## A target formation energy among crystals of space group P3m1 that contain sulfur

Among 13 crystals of space group P3m1 that contain sulfur, the search looks for one with a formation energy of −0.1503 eV/atom, within 0.0200 eV/atom. Each candidate is calculated separately with LDA in CP2K. The following table lists the mean nearest-neighbour distance for each candidate, taken from earlier calculations.

```
candidate   mean nearest-neighbour distance (Å)
TiMoTe3S                                   2.61
Sn4TeSe3S4                                 2.65
In4TeSeS2                                  2.62
Bi4SeS                                     2.95
ZnCd3S4                                    2.43
In4Te2SeS                                  2.69
Al2CuGeS5                                  2.38
Hg2SeS                                     2.55
CdZnS2                                     2.35
Zn5CdS6                                    2.31
In4TeSe2S                                  2.65
Cd6Te2Se3S                                 2.62
Zn3PbS4                                    2.35
```

Among crystals of space group P3m1 that contain sulfur, a larger mean nearest-neighbour distance mostly goes with a higher formation energy, according to earlier results. This guides the choice of candidates. First calculated is Zn5CdS6. Its formation energy comes out as −0.8766 eV/atom. With the value too low, Bi4SeS follows, with a larger mean nearest-neighbour distance of 2.95 Å. It yields −0.1486 eV/atom. That is within the tolerance, which ends the search with this crystal.